# Finding the strain along [010] under uniaxial stress that gives CuWO4 (P-1) its wanted transverse strain

Which strain along [010] under uniaxial stress gives CuWO4 (P-1) a transverse strain of 0.167 %, within 0.040 %, is the question here, and calculations with PBE in VASP 6.6.1 settle it. We restrict the runs to -1, -0.5, +0.5 and +1 %, and no intermediate settings are computed.

Starting at +1 %, we find -0.371 %.

The search now has a value that is too low. Because a crystal that is stretched in one direction usually shrinks across it, it turns to -0.5 %, and this run produces 0.177 %.

The value now falls within the tolerance, which ends the search after two runs.

Between the runs, an interpolation places the exact value of 0.167 % at about -0.473 %.